For SrCaTi2O6 (P4mm), the aim is to find the biaxial strain in the (001) plane at which the minimum direct gap comes to 1.98 eV, within 0.02 eV, using LDA calculations in VASP. Prior to the calculations reported here, each structure was relaxed with PBEsol. Within this work, runs are possible at 0, +1.2, +2.4 and +3.6 % and at no other settings.

First, 0 % is tried, giving 2.33 eV.

A value that is too high at an end of the range leaves just one direction to go. So the search moves to +1.2 %. This run gives 2.23 eV.

The last two runs, joined by a straight line, place the target at about +4.2 %. At +3.6 %, the nearest setting to that, the result is 1.97 eV.

The tolerance is satisfied at this point, which concludes the search.